In search of the right share of Li replaced by Na: the band gap of LiF (rock salt)

My question here is simple: what share of Li replaced by Na brings the band gap of LiF (rock salt) to 10.403 eV, give or take 0.200 eV? To find out, I ran r2SCAN calculations in Quantum ESPRESSO. I used crystal structures that had already been relaxed with PBEsol. The settings available to me were limited to 0, 33.3, 66.7 and 100 %.

At 33.3 %, the result is 8.575 eV.

The result is too low, and I do not yet know which way to turn. At 0 %, I get 10.283 eV.

That result lies within the tolerance, so two runs were all it took.